Among 12 crystals of space group P-6m2 that contain germanium, the search looks for a density of 6.24 g/cm³, within 0.30 g/cm³. Each candidate receives its own calculation with PBE in SIESTA.

Each candidate comes with a known mean atomic mass, given below.

\begin{tabular}{lr}
\hline
candidate & mean atomic mass (u) \\
\hline
La2ZnPtGe2 & 113.9 \\
La2AgPtGe2 & 121.0 \\
Na6GeS & 30.3 \\
ZrTiGe2 & 71.1 \\
HfTiGe2 & 92.9 \\
Pt4Si3Ge3 & 108.2 \\
Sc2AgGeN4 & 40.8 \\
CdAu2Pt2Ge & 161.5 \\
Ni4SiGe & 55.9 \\
ZrWGe2 & 105.1 \\
LaIr3SiGe & 136.0 \\
La2CdPtGe2 & 121.8 \\
\hline
\end{tabular}

In earlier results for crystals of space group P-6m2 that contain germanium, the density is mostly higher when the mean atomic mass is higher. The candidates are chosen with this in mind. Na6GeS comes first and gives 1.92 g/cm³. The result falls short of the target. The search moves to a higher mean atomic mass and takes ZrTiGe2 (71.1 u), which gives 6.45 g/cm³. This matches the target of 6.24 g/cm³, and the search ends after two runs.